Which of 12 crystals that contain phosphorus has a minimum direct gap of 0.6 eV, within 0.1 eV? Candidates are run in turn with WC in PySCF 2.15.1. Structures used here come from an earlier relaxation with r2SCAN.

Values of mean atomic mass, available for all candidates, are given in the following table.

| candidate | structure | mean atomic mass (u) |
|---|---|---|
| AlInAsP | Cm | 62 |
| BaP | P-6m2 | 84 |
| AlP | zinc blende | 29 |
| BP | zinc blende | 21 |
| AlInAsP | R3m | 62 |
| K2P4S7 | C2/c | 33 |
| Al2GaAsP2 | P3m1 | 43 |
| LiZnP | half-Heusler | 34 |
| AlP | wurtzite | 29 |
| Al2SbP | R3m | 52 |
| Al2BAsP2 | P3m1 | 34 |
| B2AsP | Cm | 32 |

For crystals that contain phosphorus, earlier results link a higher mean atomic mass to a mostly smaller minimum direct gap. The next candidate is chosen on that basis. First candidate: B2AsP. Calculated minimum direct gap: 1.3 eV. The result is too high. Al2GaAsP2, with a higher mean atomic mass (43 u), follows and gives 1.5 eV. Al2GaAsP2 deviates from the expected trend: its value moved away from the target. Mean atomic mass alone does not determine the outcome. Continuing. Since the result is above target, AlInAsP (R3m) is chosen for its higher mean atomic mass of 62 u. It gives 1.1 eV. This is too high, so a crystal with a higher mean atomic mass is next: BaP, with 84 u. It gives 0.6 eV. The value agrees with 0.6 eV within tolerance, which identifies this crystal as the one being searched for.